We ask what biaxial strain in the (11-20) plane brings the volume per atom of BaGaGeH (P3m1) to 23.290 Å³, allowing a deviation of 0.080 Å³. The answer is sought through calculations with PET-OMat-S in UPET. The search is confined to the settings 0, +1.5, +3 and +4.5 %, since these are the only ones at which a run can be made.

At 0 %, the starting point, the result is 21.758 Å³.

It is known that stretching a crystal usually gives it more volume. With the current value too low, this fixes the side on which the search must continue, and the run with +3 % returned 22.807 Å³.

Taking the last two results as lying on a straight line gives an estimate of about +4.4 % for the target. The closest setting available is +4.5 %, where the calculation gives 23.319 Å³.

With this value inside the tolerance, the search comes to an end.